The question: at which pressure does the change in volume per atom of VCo2MoSi2 (P-4m2) reach -2.79 %, within 0.10 %? We answer it with SevenNet-l3i5 calculations in SevenNet 0.13.0. The setting is limited to a fixed set. It can take 1.5, 3, 4.5 and 6 GPa, and nothing in between.

Starting at 3 GPa gives -1.46 %.

The result lies above the target. To see which way to move, we run at 4.5 GPa. The value there is -2.12 %.

A straight line through the last two runs reaches the target at about 6.0 GPa. The nearest available setting is 6 GPa. It gives -2.74 %.

Close enough. The search stops after three runs.